The question was at which biaxial strain in the (0001) plane the volume per atom of MnBe2 (P6_3/mmc) would reach 8.24 Å³, within 0.02 Å³. Calculations with PET-MAD-S 1.6 in UPET 0.3.1 were used to answer it. Calculations could be performed at -0.8, 0, +0.8 and +1.6 %, and at these settings alone.

Starting at +1.6 %, the calculation gave 8.35 Å³.

Because stretching a crystal usually gives it more volume, and the value up to this point was too high, 0 % was taken as the next setting. It yielded 8.15 Å³.

By a linear estimate through the last two points, the target lay at about +0.72 %. At +0.8 %, the nearest setting that could be used, the result was 8.25 Å³.

With this value inside the tolerance, the search was complete after three runs.